Aim of this series: the thickness of a film with (010) faces giving TaNbN2 (Pmm2) a work function of 4.369 eV within 0.003 eV, found from runs with r2SCAN in VASP. Runs were possible only at 4.4, 7.3, 10.3 and 13.2 Å.

The series began at 10.3 Å, with a result of 4.361 eV. Since the value was too low and one run gave no direction, the next run was placed at 7.3 Å. Result: 4.355 eV. The change went away from the target. Reversed to 13.2 Å, which gave 4.369 eV. At 13.2 Å the value was 4.369 eV, close enough to 4.369 eV. The search ended after three runs.